At which strain along [100] under uniaxial stress would the transverse strain of Ba2ZrTiO6 (Amm2) come to 0.357 %, within 0.030 %? This was determined by PBE calculations in VASP. The set of settings at which runs could be made was restricted to -1, -0.5, +0.5 and +1 %.

A first calculation was made at +0.5 %. The result was -0.160 %.
Because a crystal that is stretched in one direction usually shrinks across it, a result that was too low indicated which side to search next. The workflow ran -1 % and obtained 0.339 %.
The tolerance was met at this point, and the search ended.